For ZrTiW3C5 (R3m), we search for the biaxial strain in the (0001) plane that brings the mean nearest-neighbour distance to 2.1827 Å within 0.0009 Å. Each run is a SevenNet-0 calculation in SevenNet. Keep in mind that calculations can be run only at -2.4, -1.2, 0, +1.2 and +2.4 %, so the answer has to be one of these settings.

The first run, at 0 %, gives 2.1874 Å.

The result so far is too high, and stretching a crystal usually moves its atoms apart. On that basis the search continues with -1.2 %, which returns 2.1833 Å.

That is close enough to the target of 2.1827 Å, and the search stops after two runs.